Which strain along [001] under uniaxial stress gives Sm3InN (Pm-3m) a volume per atom of 24.6 Å³? We accept results within 0.1 Å³. The calculations use UPET with PET-OMat-S. The choice is limited to -0.75, 0, +0.75 and +1.5 %. A run at a setting in between is not possible.

We begin with 0 % and obtain 24.3 Å³. From physics we know that stretching a crystal usually gives it more volume. The current value is too low, so we move to +1.5 %. The result is 24.6 Å³. The value matches 24.6 Å³ within the tolerance, and no further run is needed.